# Which biaxial strain in the (111) plane gives BaCaTi2O6 (Fm-3m) the in-plane stress I want

I wanted the biaxial strain in the (111) plane at which BaCaTi2O6 (Fm-3m) has an in-plane stress of -4.065 GPa, to within 0.600 GPa. To find it, I ran rigid-ion Morse in LAMMPS 22 Jul 2025. The only settings available for runs are -1.5, -0.75, +0.75 and +1.5 %.

I began with -1.5 % and got -6.073 GPa. The result so far is too low. Since more stretching needs more tensile stress, I moved to -0.75 %, which gives -2.940 GPa. Between -1.5 % and -0.75 % there is no further setting to try, and neither result is close enough to -4.065 GPa. The nearer of the two is -0.75 %, at -2.940 GPa. If the result changed linearly between them, the target would be reached near -1.02 %.